## Searching crystals of space group Cm for a target band gap

Here we go through 11 crystals of space group Cm, calculating the band gap of one at a time with revPBE in SIESTA 5.4.2, until one reaches 1.553 eV within 0.100 eV. The structures used here come from an earlier relaxation with PBEsol. The mean atomic mass is already known for every candidate and is listed below.

\begin{tabular}{lr}
\hline
candidate & mean atomic mass (u) \\
\hline
Al2SiGeO7 & 24.2 \\
Ni2SbAs & 78.5 \\
In2SiGeO7 & 40.2 \\
W2SiGe3 & 102.3 \\
Hf4Se3S5 & 92.6 \\
AlGaInAs3 & 72.7 \\
Ga2SiGeO7 & 32.0 \\
NiPdPt6Si8 & 97.5 \\
Al2GaInO6 & 33.5 \\
Ga4InBN6 & 40.7 \\
Y3AlO6 & 39.0 \\
\hline
\end{tabular}

Earlier results for crystals of space group Cm show that those with a higher mean atomic mass mostly have a smaller band gap. This guides the choice of candidates.

1. Our first choice is AlGaInAs3, with a result of 0.807 eV.
2. That falls short. A crystal with a lower mean atomic mass is next, namely Ga4InBN6 at 40.7 u, giving 1.574 eV.

So this is the crystal that matches the target of 1.553 eV, and the search ends.